Target electron affinity in films with (110) faces

We search 10 films with (110) faces for an electron affinity of 4.49 eV, within 0.10 eV. One candidate is calculated at a time, with PBEsol in VASP. Earlier calculations provide the band gap for all candidates, as listed here.

```
candidate,crystal structure,film,band gap (eV)
CsTlICl(110),P4mm,17.1 Å,2.656
AgCl(110),rock salt,3.8 Å,1.717
SiN2(110),Pa-3,9.4 Å,0.518
Sr2InPO6(110),Fm-3m,10.9 Å,0.241
PdPtS2(110),Pmm2,9.0 Å,0.164
SrF2(110),fluorite,4.1 Å,5.936
AlSb(110),zinc blende,17.4 Å,0.574
AlInP2(110),I-42d,4.0 Å,1.950
Cs2PdF6(110),Fm-3m,9.5 Å,2.007
GaN(110),zinc blende,8.0 Å,1.535
```

Earlier results for films with (110) faces show that those with a larger band gap mostly have a smaller electron affinity. This guides the choice.

The search begins with SrF2(110), which gives 1.14 eV. Too low. We pick a candidate with a smaller band gap, GaN(110) (1.535 eV). The result is 4.26 eV. The result is below the target. Next is SiN2(110), whose band gap is smaller, at 0.518 eV. It gives 5.00 eV. Above the target, so we move to a larger band gap. AlSb(110) has 0.574 eV and gives 4.27 eV. No crystal was found. The band gap of the wanted crystal is expected to lie between 0.518 eV and 0.574 eV, given the results and the rule that guided the search. None of the remaining candidates falls there. The nearest value came from AlSb(110): 4.27 eV. The search used four runs in total.